Goal: find, among 13 crystals that contain lutetium, a crystal with an elastic constant C11 of 214.43 GPa, within 9.00 GPa. We run PET-MAD-S 1.6 in UPET 0.3.1 on one candidate at a time. Let's start from what we have: the mean nearest-neighbour distance of every candidate, known from earlier calculations.

\begin{tabular}{lrr}
\hline
candidate & structure & mean nearest-neighbour distance (Å) \\
\hline
LuRuB & P-62m & 2.47 \\
LuB6 & Pm-3m & 1.81 \\
LuGaIn2 & P4/mmm & 3.09 \\
LuYAgOs & F-43m & 3.00 \\
Lu4Sb3P & Pm-3m & 2.96 \\
LuAuPF & R3m & 2.36 \\
LuSbN2F2 & P-4m2 & 2.10 \\
Lu2GaInSe6 & P-3m1 & 2.73 \\
LuHg & CsCl type & 3.13 \\
Lu6ZnSnC2 & P4/mmm & 2.53 \\
LuMg & WC type & 3.32 \\
LaLuV2O8 & I-4m2 & 1.82 \\
LuYCl6 & Fm-3m & 2.60 \\
\hline
\end{tabular}

Earlier results for crystals that contain lutetium show that those with a larger mean nearest-neighbour distance mostly have a lower elastic constant C11. We can use that to guide the choice.

The first candidate is Lu4Sb3P, which gives 183.67 GPa. Since the result is below the target, we pick Lu2GaInSe6 with its smaller mean nearest-neighbour distance of 2.73 Å. That gives 45.30 GPa. So Lu2GaInSe6 took us further from the target, even though mean nearest-neighbour distance said otherwise. Mean nearest-neighbour distance is only a rough guide, and the search continues. Since the result is below the target, we pick LaLuV2O8 with its smaller mean nearest-neighbour distance of 1.82 Å. That gives 210.39 GPa. That's within the tolerance of the target, so we have found our crystal.